We search 9 crystals of space group Imm2 for a band gap of 3.1 eV, within 0.1 eV, with one r2SCAN calculation in VASP per candidate. Values of volume per atom for all candidates, taken from earlier calculations, are as follows.

| candidate | volume per atom (Å³) |
|---|---|
| NbTe | 32.23 |
| Al2GaSb3 | 29.27 |
| CuSb | 24.39 |
| CeO2 | 13.40 |
| ScAl3N4 | 10.66 |
| Ga3AsP2 | 21.04 |
| RuTe | 25.04 |
| GaP | 20.28 |
| TiO2 | 11.40 |

For crystals of space group Imm2, earlier results indicate that the band gap is mostly smaller where the volume per atom is larger. This guides the choice.

Ga3AsP2 comes first and gives 1.7 eV. Being too low, the result calls for a smaller volume per atom. ScAl3N4, with 10.66 Å³, gives 3.1 eV. The search therefore ends here, with this crystal as the one sought.